Among 10 crystals of space group C2/m, we look for a density of 6.213 g/cm³, within 0.200 g/cm³. The density of each candidate is calculated in turn, with PBEsol in GPAW.

For every candidate we already know the mean atomic mass, as the following table shows.

```
candidate	mean atomic mass (u)
ZrTiSi4	41.91
Pb4Te2SeS	149.38
BaSr3F8	46.01
CdHg2C3N6	52.81
Y2Hf2O7	58.80
TiMo2S4	52.57
Bi4PBrO4	101.08
Sn3SeS2	83.20
SrAl2Ga2	56.21
ZnGa4Ni	67.16
```

For crystals of space group C2/m, earlier results give a useful rule: the mean atomic mass and the density mostly rise together, so a higher mean atomic mass points to a higher density. We let this guide the search. Our first calculation is for BaSr3F8, with a result of 4.538 g/cm³. The result is below the target, so the next candidate should have a higher mean atomic mass. We take ZnGa4Ni, whose mean atomic mass is 67.16 u, and get 6.870 g/cm³. Fitting a straight line through the last two points, we aim for a mean atomic mass of about 61.20 u. That leads us to Y2Hf2O7 (58.80 u), which gives 6.112 g/cm³. That is within the tolerance, so this crystal is the one we wanted.